The goal is an effective hole mass of 1.578 mₑ, within 0.060 mₑ, among 11 crystals that contain tin. Each candidate is calculated in turn, using LDA in PySCF. The structures had been relaxed beforehand with rev-vdW-DF2.

From earlier calculations, the band gap of every candidate is already known:

```
candidate	structure	band gap (eV)
CdSnCl4	C2/m	2.70
Sn4SeS3	Pm	0.61
CaSnCl4	P4/nmm	2.70
GeSnSe2	P2_1/m	0.44
Ge3SnTeSe3	Pm	0.43
Sn4TeSeS2	Pm	0.42
BaSnCl4	R-3m	3.48
PbSnS2	P2_1/m	0.78
Ge3SnTe2S2	Pm	0.46
GeSnSeS	Pm	0.52
Sn4TeSe2S	Pm	0.42
```

Earlier results for crystals that contain tin show that those with a larger band gap mostly have a larger effective hole mass. This guides the choice of candidates.

Starting from GeSnSe2, the calculated effective hole mass is 0.228 mₑ. With the result too low, we turn to CdSnCl4, which has a larger band gap (2.70 eV). Result: 1.619 mₑ. With this result, the crystal that was looked for is found after two runs.